## Effect of pressure on the density of ZrNb3N4 (R-3m)

We want the pressure at which ZrNb3N4 (R-3m) has a density of 8.02 g/cm³, to within 0.01 g/cm³. The runs below use PBE in VASP 6.6.1. Only the settings 0, 2, 4 and 6 GPa can be used here, so any value in between has to be judged from these runs.

We start at 6 GPa. This gives 8.13 g/cm³.

At this point the result is too high. It is known that pressure raises the density. Following that, the next run uses 2 GPa, and the value there is 8.02 g/cm³.

That result is close enough to the target, and the search ends.